Using SevenNet with SevenNet-l3i5, the search determines the biaxial strain in the (110) plane at which the density of Si (diamond) equals 2.261 g/cm³, within a tolerance of 0.005 g/cm³. No runs can be made between the listed settings, which are -1.6, -0.8, 0, +0.8 and +1.6 %.

Starting at 0 %, the workflow obtains 2.284 g/cm³. It is known that stretching a crystal usually lowers its density. With the value so far too high, the workflow continues on the side this indicates and calculates +0.8 %, which yields 2.260 g/cm³. The value is close enough to the target, and the workflow ends the search at this point.